### Notes on strain along [010] under uniaxial stress and the target minimum direct gap of AlGaAsP (Pm)

Goal for AlGaAsP (Pm): find the strain along [010] under uniaxial stress that gives a minimum direct gap of 1.87 eV, to within 0.02 eV. Runs are done in GPAW 26.7.0 at the HSE06@PBE level. Structures used here were first relaxed at the PBEsol level. The available settings are -4.5, -3, -1.5 and 0 %, and no others can be run.

Starting at -1.5 %, the calculation gives 2.01 eV. Since the value is too high and the trend is unknown, a test run follows at -3 %: 1.88 eV. This meets the target of 1.87 eV. Search ends.